## Search over biaxial strain in the (0001) plane for a set minimum direct gap of MgSiO3 (R3c)

Search for the biaxial strain in the (0001) plane that brings the minimum direct gap of MgSiO3 (R3c) to 4.81 eV, within 0.05 eV, using PBE calculations in GPAW 26.7.0. Calculations are limited to the settings -2.4, -1.2, 0, +1.2 and +2.4 %.

The first calculation, at 0 %, comes out at 5.02 eV. The value is too high, but a single run gives no direction. Tried −2.4 % next and got 5.40 eV. Drawing a straight line through the last two points puts the target near +1.3 %. The closest setting on offer is +1.2 %. Result: 4.78 eV. This is close enough to 4.81 eV, so the search ends here, after three runs.